We look for a crystal with a band gap of 2.37 eV, within 0.20 eV. There are 11 crystals that contain silicon to choose from. Each candidate is calculated on its own, with PW91 in GPAW. The crystal structures were relaxed beforehand with another method, PBEsol. For every candidate, the mean atomic mass is known in advance. Here it is.

\begin{tabular}{lrr}
\hline
candidate & structure & mean atomic mass (u) \\
\hline
Si3Ge3N8 & C2 & 30 \\
ZnSiO3 & C2/m & 28 \\
SiO2 & P4\_32\_12 & 20 \\
SnSiO3 & Cm & 39 \\
Si3N4 & P6\_3/m & 20 \\
SiGePb2O8 & P3m1 & 54 \\
SiS2 & P3\_221 & 31 \\
TaSi2 & I4/mmm & 79 \\
HfCoNiSi2 & I-4m2 & 70 \\
ZrNiSiGe & Pm & 63 \\
Si5Ge & C2/m & 36 \\
\hline
\end{tabular}

For crystals that contain silicon, earlier results show that a higher mean atomic mass mostly goes with a smaller band gap. We use this to pick the next candidate. The search begins with SnSiO3, which gives 0.00 eV. This falls short. We try SiO2, with a lower mean atomic mass of 20 u. It gives 6.12 eV. A linear estimate from the last two results gives a mean atomic mass of about 32 u. Among the crystals left, SiS2 is nearest, at 31 u. It gives 2.34 eV. This matches the target of 2.37 eV. The search ends here.